Objective: the share of O replaced by S at which WMoO4 (single layer) has a band gap of 1.50 eV, to within 0.03 eV. Method: PBEsol as implemented in Quantum ESPRESSO. Calculations are available only at the following settings: 0, 25, 50, 75 and 100 %.

The first setting, 50 %, yields 1.30 eV. Too low. To determine the trend, a second run is made at 100 %, yielding 1.82 eV. A linear fit to the two most recent results places the target near 69 %. At 75 %, the nearest setting available, the result is 1.50 eV. This agrees with the target within the tolerance. The search ends after three runs.